Our goal is an effective hole mass of 1.460 mₑ, within 0.020 mₑ, among 10 crystals that contain molybdenum. We run LDA in SIESTA 5.4.2 on one candidate at a time. The geometries come from an earlier relaxation with r2SCAN+D3(BJ).

From earlier calculations we already know the band gap of every candidate. The values are collected here:

```
candidate   structure  band gap (eV)
Mo4Te3SeS4         Pm            0.7
WMo3S8           Imm2            0.9
W3MoS8           Imm2            0.9
WMoSe2S2           Pm            0.8
MoTeSe            R3m            0.7
W3MoS8          P-6m2            0.9
Mo4Te6SeS          Pm            0.3
WMoSeS3            Cm            0.9
Mo4Se7S            Pm            0.8
WMoTeS3            Pm            0.8
```

We can use a trend from earlier results here. For crystals that contain molybdenum, those with a larger band gap mostly have a smaller effective hole mass.

1. For WMo3S8, the first crystal we try, the result is 0.723 mₑ.
2. We are below the target. The next crystal, Mo4Te6SeS, has a smaller band gap (0.3 eV) and gives 1.448 mₑ.

With this result, the crystal we were after has been found.